# Strain along [111] under uniaxial stress as a control on the Poisson's ratio of ZnTe (zinc blende)

Calculations with PBEsol in Quantum ESPRESSO are used to determine the strain along [111] under uniaxial stress at which ZnTe (zinc blende) has a Poisson's ratio of 0.284, to within 0.001. Calculations are available only at the following settings: 0, +1, +2 and +3 %.

The first run, at 0 %, gives 0.299. Starting from an end setting, the search obtained a value above the target, so only settings on the opposite side remain under consideration. Of these, +1 % is taken next and gives 0.295. A straight line through the last two runs reaches the target at about +3.8 %. The nearest available setting is +3 %, which gives 0.284. That result is close enough to the target, so no further runs are needed. In total the search took three runs.